**Finding a crystal with a chosen maximum zone-centre phonon frequency without LO shift among crystals that contain zinc**

Among 13 crystals that contain zinc, one with a maximum zone-centre phonon frequency without LO shift of 327.43 cm⁻¹ (tolerance 20.00 cm⁻¹) is sought. Candidates are calculated one after the other with PET-OMat-S in UPET.

Previous calculations have established the mean nearest-neighbour distance of each candidate. These values are collected here.

| candidate | structure | mean nearest-neighbour distance (Å) |
|---|---|---|
| VZnCu2S4 | I-4 | 2.2755 |
| La2ZnPd | P4/mmm | 3.2131 |
| YZn | CsCl type | 3.0995 |
| ZnCdF4 | I4_1/a | 2.0251 |
| TiZnNiCu | P4mm | 2.5376 |
| Hf4Zn3 | P6/mmm | 2.7514 |
| Zn5HgTe4Se2 | P3m1 | 2.6018 |
| ZnCd3PbTe4Se | C222 | 2.7721 |
| Li2MgZnH6 | Fm-3m | 1.9588 |
| ZnAg2Au | Pmm2 | 2.8484 |
| Zn2GeSnN4 | Pc | 1.9688 |
| ZnReS4 | P2/m | 2.3224 |
| ZnCu2PbSe4 | I-4 | 2.4715 |

Earlier results for crystals that contain zinc show that those with a larger mean nearest-neighbour distance mostly have a lower maximum zone-centre phonon frequency without LO shift. This guides the choice of the next candidate.

The search begins with La2ZnPd. Its calculated maximum zone-centre phonon frequency without LO shift is 111.83 cm⁻¹. To bring the value up, we go to a smaller mean nearest-neighbour distance. The candidate YZn, at 3.0995 Å, gives 137.06 cm⁻¹. From a linear estimate through the last two results, the target lies near a mean nearest-neighbour distance of 2.2423 Å. The closest remaining candidate is VZnCu2S4, at 2.2755 Å, which gives 393.20 cm⁻¹. A straight line through the last two results places the target at a mean nearest-neighbour distance of about 2.4871 Å. The closest remaining candidate is ZnCu2PbSe4 (2.4715 Å), which gives 194.50 cm⁻¹. Following a straight line through the last two results, the target should lie near a mean nearest-neighbour distance of 2.3404 Å. The closest remaining candidate, ZnReS4 at 2.3224 Å, gives 364.83 cm⁻¹. Taken together, the results and the search rule indicate that the wanted crystal should have a mean nearest-neighbour distance in the range from 2.3224 Å to 2.4715 Å. None of the untried candidates has a mean nearest-neighbour distance in this range, so the search stops here. Of all crystals computed, ZnReS4 came closest, with 364.83 cm⁻¹.